To find which of 10 crystals of space group I-4 reaches a formation energy of -0.2681 eV/atom within 0.0300 eV/atom, the formation energy is calculated for one candidate after another with HSE06 in the unnamed plane-wave code. The table below lists the mean atomic mass already known for each candidate.

| candidate | mean atomic mass (u) |
|---|---|
| InCu2BS4 | 48 |
| BeAg2SnS4 | 59 |
| ZnCdSi2As4 | 67 |
| Mg2SiGeAs4 | 56 |
| MgCdPb2As4 | 106 |
| LiAgB2O4 | 25 |
| K2GaInS4 | 49 |
| TlCu2BSe4 | 82 |
| LiAgB2S4 | 33 |
| ZnCu2GeSe4 | 73 |

For crystals of space group I-4, previous results link a higher mean atomic mass to a higher formation energy in most cases, which informs the next choice.

The search starts with MgCdPb2As4, which gives -0.1402 eV/atom. To bring the value down, ZnCu2GeSe4 is taken next, with a lower mean atomic mass of 73 u. It gives -0.4977 eV/atom. This is too low, so the next candidate has a higher mean atomic mass: TlCu2BSe4, with 82 u. It gives -0.2583 eV/atom. This crystal meets the criterion, so no further candidates are checked.